A search was made for the pressure at which the density of ZrAl3 (I4/mmm) equals 4.523 g/cm³ to within 0.020 g/cm³, using PBEsol as implemented in VASP. Only the settings 0, 5, 10 and 15 GPa can be examined, as the runs are restricted to these values.

At 0 GPa, the initial run yields 4.187 g/cm³. It is known that pressure raises the density. As the result so far was too low, the search continued with 10 GPa, yielding 4.530 g/cm³.

That result falls within the tolerance, which brought the search to an end. Exactly 4.523 g/cm³ would correspond, by interpolation between the runs, to roughly 9.80 GPa.